**A search over strain along [11-20] under uniaxial stress for a target transverse strain in SiTe2 (CdI2 type)**

Aim of this experiment: find the strain along [11-20] under uniaxial stress that brings the transverse strain of SiTe2 (CdI2 type) to 1.022 % (tolerance 0.100 %). Method: r2SCAN+D3(BJ), as implemented in the unnamed plane-wave code. No settings other than -3, -1.5, +1.5 and +3 % can be used for a run.

Run 1 is made at -1.5 %. Result: 0.542 %. Known from physics: a crystal that is stretched in one direction usually shrinks across it. With the current value too low, the search moves to -3 % and obtains 1.029 %. That is close enough to the target, and no further run is needed.